I am looking for a crystal among 10 crystals of three elements whose band gap is 1.19 eV, within 0.05 eV. Each candidate is calculated in turn with PBE+D3(BJ) in GPAW. Earlier calculations already give the mean nearest-neighbour distance for every candidate. These values are collected in the following table.

```
candidate         mean nearest-neighbour distance (Å)
ReMoS4 (P-6m2)                                 2.3981
SnAsBr (P3m1)                                  2.7810
WTeSe (P-3m1)                                  2.6010
TiTeS (P-3m1)                                  2.5330
Mg2PI (R3m)                                    2.5341
AlGa2N3 (Cmc2_1)                               1.9197
Al3Se2S (Cm)                                   2.3851
CdSnAs2 (R3m)                                  2.6081
Hf3TiSe8 (C2/m)                                2.6266
YVSe4 (P-6m2)                                  2.6752
```

Among crystals of three elements, the mean nearest-neighbour distance and the band gap have mostly moved in opposite directions in earlier results: where the mean nearest-neighbour distance is larger, the band gap is usually smaller. The search uses this as a guide.

ReMoS4 is calculated first and gives 0.00 eV.

Since the value is too low, a smaller mean nearest-neighbour distance is needed. AlGa2N3 has 1.9197 Å and gives 2.53 eV.

The result is above the target. I turn to a crystal with a larger mean nearest-neighbour distance, Al3Se2S (2.3851 Å), which gives 1.21 eV.

This is the crystal that was looked for, so the search ends here.